Calculations with PBEsol in Quantum ESPRESSO are used to find the strain along [0001] under uniaxial stress at which the band gap of GeC (R-3m) comes to 0.51 eV, within 0.01 eV. The runs are limited to -1.2, 0, +1.2 and +2.4 %, and no other settings can be calculated.

A first run was made at 0 %, giving 0.40 eV.

This value is too low, and from a single run the direction of the correction cannot be told, so a second run was made at -1.2 %. It gave 0.51 eV. This agrees with the target of 0.51 eV within the tolerance. The search is therefore completed, after two runs.